This search looks for the strain along [110] under uniaxial stress at which the band gap of SnO2 (rutile) comes to 1.812 eV, within 0.007 eV, using r2SCAN in the unnamed code. Our setup supports runs at -0.8, 0, +0.8 and +1.6 % only.

The first run, at 0 %, gives 1.768 eV. Too low, and with only one run the right direction is unclear, so we probe +0.8 %, which returns 1.722 eV. A linear estimate from the last two runs puts the target near -0.77 %. We run at -0.8 %, the closest available setting, and obtain 1.814 eV. The result matches the target of 1.812 eV within the tolerance, and the search stops after three runs.